Identifying a crystal with a given maximum zone-centre phonon frequency without LO shift among crystals of space group P4/mmm

We sought to identify which of 13 crystals of space group P4/mmm has a maximum zone-centre phonon frequency without LO shift of 123 cm⁻¹, to within 10 cm⁻¹, by calculating the maximum zone-centre phonon frequency without LO shift of one candidate at a time with LDA in CP2K.

The table below gives the mean nearest-neighbour distance of every candidate as known from previous calculations.

```
candidate    mean nearest-neighbour distance (Å)
Al2CoNi                                   2.4251
Al3Co                                     2.4934
TiInP2                                    2.5561
Zn2Sn2TeSe3                               2.8192
CdSnTeSe                                  2.9472
YAlN2                                     2.2586
SnPb3Te3Se                                3.0685
GaSb                                      3.1656
GaInS2                                    2.6794
MnGa                                      2.5781
Ge2SeS                                    2.7062
HgGeTeSe                                  2.8716
Hg2TeS                                    2.8548
```

For crystals of space group P4/mmm, previous calculations indicate that those with a larger mean nearest-neighbour distance mostly have a lower maximum zone-centre phonon frequency without LO shift, and the next candidate was chosen on this basis.

1. For the first candidate, Al3Co, the calculation gave 323 cm⁻¹.
2. With the result above the target, the search moved to Hg2TeS, whose mean nearest-neighbour distance is larger at 2.8548 Å, and obtained 183 cm⁻¹.
3. A linear estimate based on the two latest results puts the target near a mean nearest-neighbour distance of 3.0097 Å. The nearest remaining candidate is SnPb3Te3Se, with 3.0685 Å, which yielded 120 cm⁻¹.

As the value lies within the tolerance, this is the crystal sought, found after three runs.